Calculations with r2SCAN in VASP determine the share of Hg replaced by Mg at which the effective electron mass of ZnHgS2 (R3m) comes to 0.187 mₑ, within 0.005 mₑ. Runs can be performed at 0, 25, 50, 75 and 100 % and at no other setting.

Starting at 100 % gives 0.222 mₑ. The first run used an extreme setting and gave a value that is too high, which leaves settings on one side only. The next is 75 %, giving 0.201 mₑ. A linear estimate from the last two runs puts the target near 58 %. The closest setting available is 50 %, which gives 0.174 mₑ. The search ends without a match. Settings 50 % and 75 % are neighbours whose results bracket 0.187 mₑ, yet both fall outside the tolerance. Closest is 50 %, at 0.174 mₑ, and a straight line between the two results meets the target near 62 %.